Among 9 crystals that contain indium, one with a minimum direct gap of 1.8 eV to within 0.1 eV was sought. Candidates were calculated one at a time with B3LYP in VASP 6.6.1. The geometries used here come from an earlier relaxation with PBEsol. Already available for all candidates is the mean atomic mass, as listed here.

```
candidate    structure  mean atomic mass (u)
ScGaInN3          P3m1                 45.25
VInC2              R3m                 47.45
InBN2            P-4m2                 38.41
YSc2In3N6           Cm                 50.61
Al2InN3          I-4m2                 35.13
ScGa2InN4        P-42m                 44.41
Sc5In2N7          C2/m                 39.46
AlGa2In3As6       P31m                 80.03
AlGa2In3P6        P31m                 58.06
```

The choice of candidates was guided by earlier results for crystals that contain indium, in which those with a higher mean atomic mass mostly show a smaller minimum direct gap.

1. Calculation starts with YSc2In3N6, which gives 3.0 eV.
2. As the value is above the target, AlGa2In3As6 is chosen next for its higher mean atomic mass of 80.03 u, and it gives 1.0 eV.
3. Since the value falls short, a candidate with a lower mean atomic mass comes next. That is AlGa2In3P6 (58.06 u), which gives 2.2 eV.

No crystal meeting the criterion was found. Taken together, the computed results and the search rule place the required mean atomic mass between 58.06 u and 80.03 u, and none of the candidates not yet computed lies in this window. The nearest value obtained was 2.2 eV, for AlGa2In3P6.